For VPtSiGe (Pm), the in-plane stress depends on the biaxial strain in the (001) plane. This search finds the biaxial strain in the (001) plane that gives an in-plane stress of -4.25 GPa, within 0.70 GPa. The calculations are done with PBEsol in GPAW 26.7.0. Calculations are restricted to the settings -3, -1.5, +1.5 and +3 %.

At +1.5 %, the first run gives 3.51 GPa.
The value so far is too high. Since more stretching needs more tensile stress, the next setting is taken from the side this points to. That setting is -1.5 %. It gives -3.84 GPa.
This value lies within the tolerance. The search is complete after two runs.